The task is to find the biaxial strain in the (001) plane that gives NbCoAgRh (Pmmm) a Fermi velocity of 3.62 ×10⁵ m/s, to within 0.01 ×10⁵ m/s. The Fermi velocity is calculated with WC in FLEUR MaX-R8.1. The crystal structures had been relaxed beforehand with a different method, r2SCAN. Calculations can be run only at the settings 0, +1, +2 and +3 %.

The first run, at 0 %, gives 3.77 ×10⁵ m/s.
With the first run at the edge of the range and its value too high, one side of the range is closed. The next run is at +2 %. Its value is 3.62 ×10⁵ m/s.
This meets the target of 3.62 ×10⁵ m/s within the tolerance. The search stops after two runs.